The strain along [100] under uniaxial stress that brings the volume per atom of Sc2AsPO8 (I-4m2) to 11.603 Å³ ± 0.010 Å³ is sought, using PBE in Quantum ESPRESSO. Permitted settings for the runs are 0, +1, +2 and +3 %. Intermediate values are not available.

Starting at +3 % gives 11.685 Å³. Stretching a crystal usually gives it more volume. As the value is too high, +1 % is the next setting to try. It gives 11.529 Å³. A straight-line estimate gives about +1.9 %. The nearest setting, +2 %, yields 11.606 Å³. The result lies within the tolerance, and no further runs are needed.